### Screening films with (11-20) faces that contain arsenic by ionisation energy

The task is to find, among 10 films with (11-20) faces that contain arsenic, a crystal with an ionisation energy of 5.12 eV, to within 0.04 eV. Each candidate is calculated separately with r2SCAN in the unnamed plane-wave code. Earlier calculations provide a useful starting point. The table lists the mean nearest-neighbour distance of every candidate.

\begin{tabular}{lrrr}
\hline
candidate & crystal structure & film & mean nearest-neighbour distance (Å) \\
\hline
Cs4CdAsP(11-20) & R3m & 6.2 Å & 3.06 \\
ZnAl4As4Se(11-20) & R3m & 6.0 Å & 2.41 \\
In5Sb2AsP2(11-20) & R3m & 4.4 Å & 2.59 \\
Ga4SbAsP2(11-20) & R3m & 8.1 Å & 2.39 \\
RbPb2AsBr2(11-20) & P-6m2 & 6.4 Å & 3.04 \\
ZnSnSbAs(11-20) & R3m & 10.6 Å & 2.56 \\
CoAs2O6(11-20) & P-31m & 4.8 Å & 1.77 \\
Ga3InSb2As2(11-20) & P3m1 & 8.6 Å & 2.52 \\
AlGa2SbAs2(11-20) & P3m1 & 8.2 Å & 2.47 \\
Al2GaIn2As5(11-20) & R3m & 6.2 Å & 2.49 \\
\hline
\end{tabular}

In earlier results for films with (11-20) faces that contain arsenic, crystals with a larger mean nearest-neighbour distance mostly show a lower ionisation energy. The choice of candidate follows this trend. Our first calculation is for ZnAl4As4Se(11-20). The ionisation energy is 5.54 eV. We are above the target, so the next crystal should have a larger mean nearest-neighbour distance. Ga3InSb2As2(11-20) fits, with 2.52 Å, and gives 5.10 eV. This is within the tolerance of the target, so this crystal is the one we were looking for.